Which of these 9 crystals of the CdI2 type has a maximum zone-centre phonon frequency without LO shift of 187 cm⁻¹, within 10 cm⁻¹? We find out by calculating one candidate after another with r2SCAN+rVV10 in VASP.

Known volumes per atom of the candidates, from earlier calculations:

```
candidate  volume per atom (Å³)
SiTe2                     28.13
TiSe2                     22.08
NiTe2                     22.67
TaSe2                     22.26
PtS2                      18.68
PtO2                      11.38
CuBr2                     23.27
PdTe2                     24.58
VS2                       17.09
```

Among crystals of the CdI2 type, a larger volume per atom has mostly gone with a lower maximum zone-centre phonon frequency without LO shift in earlier results, so the search uses that. The first crystal calculated is VS2. Result: 449 cm⁻¹. Too high. So next a crystal with a larger volume per atom: PdTe2, whose volume per atom is 24.58 Å³. It gives 181 cm⁻¹. So this is the crystal we were looking for.